Te (P3_121): the strain along [0001] under uniaxial stress for a given transverse strain

The task is to find the strain along [0001] under uniaxial stress at which Te (P3_121) has a transverse strain of -0.4 %, within 0.1 %. The calculations use HSE06 in the unnamed code. Runs are possible only at -1, -0.5, +0.5 and +1 %.

The search begins at -0.5 %, which gives 0.4 %.

So far the value is too high. It is known that a crystal that is stretched in one direction usually shrinks across it. This points to +0.5 % as the next setting. The result is -0.4 %.

This matches the target of -0.4 % within the tolerance. The search stops here.